**Screening films with (001) faces that contain tantalum by density of states near the Fermi level**

We want to find, among 12 films with (001) faces that contain tantalum, a crystal whose density of states near the Fermi level is 1.2 states/eV per atom, allowing 0.1 states/eV per atom. The density of states near the Fermi level is calculated for one candidate after another with PBEsol in GPAW. From earlier calculations we already know the mean nearest-neighbour distance of every candidate. They are collected here.

```json
[
  {"candidate": "Ta2Mo5(001)", "crystal structure": "–", "film": "11 Å, Ta at the surface", "mean nearest-neighbour distance (Å)": 2.692},
  {"candidate": "TaW3Si8(001)", "crystal structure": "C2/m", "film": "4.0 Å", "mean nearest-neighbour distance (Å)": 2.529},
  {"candidate": "TaWMo(001)", "crystal structure": "–", "film": "14 Å, Mo at the surface", "mean nearest-neighbour distance (Å)": 2.698},
  {"candidate": "Ta3Si5Ge(001)", "crystal structure": "–", "film": "13 Å, Si at the surface", "mean nearest-neighbour distance (Å)": 2.576},
  {"candidate": "TaGaAs(001)", "crystal structure": "C2", "film": "11.3 Å", "mean nearest-neighbour distance (Å)": 2.574},
  {"candidate": "HfTa2Ga2Si2Ge2(001)", "crystal structure": "–", "film": "13 Å, Ga at the surface", "mean nearest-neighbour distance (Å)": 2.628},
  {"candidate": "Ta2NbV2C5(001)", "crystal structure": "Immm", "film": "7.7 Å", "mean nearest-neighbour distance (Å)": 2.119},
  {"candidate": "Ta3Si2Ge2Sn2(001)", "crystal structure": "–", "film": "13 Å, Sn at the surface", "mean nearest-neighbour distance (Å)": 2.610},
  {"candidate": "TaNb2C3(001)", "crystal structure": "I4/mmm", "film": "6.7 Å", "mean nearest-neighbour distance (Å)": 2.151},
  {"candidate": "Ta(001)", "crystal structure": "bcc", "film": "16.4 Å", "mean nearest-neighbour distance (Å)": 2.800},
  {"candidate": "Ta3Si2Ge4(001)", "crystal structure": "C222", "film": "13.3 Å", "mean nearest-neighbour distance (Å)": 2.613},
  {"candidate": "Ta3Nb2C5(001)", "crystal structure": "–", "film": "11 Å, Nb at the surface", "mean nearest-neighbour distance (Å)": 2.173}
]
```

Among films with (001) faces that contain tantalum, a larger mean nearest-neighbour distance has mostly gone with a higher density of states near the Fermi level in earlier results. We use this to decide which candidate to try.

The search begins with HfTa2Ga2Si2Ge2(001), whose density of states near the Fermi level turns out to be 0.4 states/eV per atom. Too low. The next candidate, Ta(001), has a larger mean nearest-neighbour distance of 2.800 Å and gives 1.1 states/eV per atom. The search is complete after two runs, since this crystal meets the requirement.